Searching over strain along [111] under uniaxial stress for a target volume per atom in HfN (rock salt)

Our question: at what strain along [111] under uniaxial stress does the volume per atom of HfN (rock salt) reach 11.443 Å³, within 0.008 Å³? We answer it with WC calculations in SIESTA 5.4.2. The available settings are -1.2, 0, +1.2 and +2.4 %. No values in between can be computed here.

We start at +1.2 %. The result is 11.495 Å³. So far the value is too high. Since stretching a crystal usually gives it more volume, the search moves to -1.2 %. That run gives 11.395 Å³.

A linear estimate gives about 0.0 %. We pick 0 %, the closest available setting. The run gives 11.445 Å³. That meets the tolerance. No further runs are needed.